### Pressure and the electronic permittivity of WMoO4 (Cm)

At which pressure does the electronic permittivity of WMoO4 (Cm) reach 9.43, within 0.04? PBE+D3(BJ) calculations in VASP 6.6.1 are used to find out. Runs are available only at 0, 1.5, 3 and 4.5 GPa.

At 0 GPa, the starting point, the result is 9.35. A run at one limit of the range gave a value that is too low. The search can only move inward from there. Next comes 3 GPa, with a result of 9.71. With the target bracketed by 0 GPa and 3 GPa, the setting 1.5 GPa between them comes next. It yields 9.56. The target of 9.43 lies between the results for the neighbouring settings 0 GPa and 1.5 GPa, but neither is within the tolerance. The closest is 0 GPa, with 9.35. A straight line between the two results reaches the target at about 0.6 GPa.